Target: a band gap of 1.74 eV, within 0.10 eV. Candidates: 10 crystals that contain gallium. Method: PBE+D3(BJ) in GPAW, one candidate at a time. Structure relaxation was done with PBE prior to the calculations listed here.

The mean atomic mass is already known for each candidate:

\begin{tabular}{lrr}
\hline
candidate & structure & mean atomic mass (u) \\
\hline
Al2GaN3 & Immm & 28 \\
Al2Ga4AsP2N3 & C2 & 43 \\
Ga2AsP & P3m1 & 61 \\
GaN & zinc blende & 42 \\
AlGa5In2N8 & P3m1 & 45 \\
Al2GaP3 & Cm & 36 \\
LuAlGa2O6 & Cm & 44 \\
GaInAsN & R3m & 68 \\
AlGa2P3 & P3m1 & 43 \\
AlGa3As3N & Cm & 59 \\
\hline
\end{tabular}

The search relies on a rule for crystals that contain gallium. From earlier results, those with a higher mean atomic mass mostly show a smaller band gap.

First we calculate Al2Ga4AsP2N3. The band gap is 0.29 eV. This is too low. So a crystal with a lower mean atomic mass is next: Al2GaN3, with 28 u. It gives 2.52 eV. By a straight line through the last two points, the target lies at a mean atomic mass near 33 u. We pick Al2GaP3, with 36 u. It gives 1.69 eV. This is the crystal the search looked for.